The aim is to find, among 11 crystals of space group Cm that contain arsenic, a crystal with a band gap of 0.5 eV, to within 0.1 eV. Each candidate is calculated in turn with B3LYP in VASP 6.6.1. Before these calculations, all structures were relaxed with r2SCAN.

For guidance, here is the mean atomic mass of each candidate, known beforehand.

```
candidate     mean atomic mass (u)
AlGaIn3AsP4                     64
AlGaIn4As3P3                    73
Al2In4As3P3                     69
Al6SbAs3P2                      48
Al4In2As3P3                     55
AlIn5SbAs3P2                    84
AlGa3InAsP4                     55
Ga3In3Sb5As                    103
Al5InAs3P3                      47
AlGa4AsP4                       50
AlGa2In2AsP4                    59
```

I rely on a trend from earlier results for crystals of space group Cm that contain arsenic: those whose mean atomic mass is higher mostly have a band gap that is smaller. My first run is for AlGa2In2AsP4. The band gap is 2.2 eV. That is too high, so I turn to a crystal with a higher mean atomic mass: Ga3In3Sb5As, at 103 u. It gives 0.5 eV. The result is close enough to 0.5 eV. I take this crystal as the answer.